### On finding a specified maximum zone-centre phonon frequency without LO shift among crystals of space group Pmm2 that contain oxygen

This section searches 10 crystals of space group Pmm2 that contain oxygen for a maximum zone-centre phonon frequency without LO shift of 748 cm⁻¹ within 4 cm⁻¹, calculating one candidate at a time with rVV10 in the unnamed plane-wave code.

The following table lists the candidates together with their volume per atom, taken from earlier calculations.

```
candidate  volume per atom (Å³)
Ba2TaBiO6                18.073
Sr2TaBiO6                17.106
Ba2NbBiO6                17.996
Ca2NbBiO6                16.831
TaSn2BiO6                16.992
NbSn2BiO6                17.054
NbPb2BiO6                17.364
TaPb2BiO6                17.326
WTe3O12                  12.378
Sr2NbBiO6                17.136
```

Within crystals of space group Pmm2 that contain oxygen, those with a larger volume per atom have in earlier results mostly shown a lower maximum zone-centre phonon frequency without LO shift. The next candidate is chosen with this in mind. The search begins with NbSn2BiO6. Its maximum zone-centre phonon frequency without LO shift is 820 cm⁻¹. This is too high, so a crystal with a larger volume per atom is taken next: Ba2TaBiO6, with a volume per atom of 18.073 Å³. It gives 749 cm⁻¹. This crystal is therefore the one sought, and the search ends.